# Tuning the density of GeSnC14 (P-4m2) by pressure

Target: a density of 4.866 g/cm³ (within 0.010 g/cm³) for GeSnC14 (P-4m2). The pressure is varied and each setting is calculated with PBE in VASP. Calculations are available only at 0, 4, 8 and 16 GPa.

Starting at 4 GPa, the run gives 4.929 g/cm³.

The value so far is too high. Since pressure raises the density, the next run uses 0 GPa, which gives 4.863 g/cm³.

This satisfies the tolerance. No more settings are tried.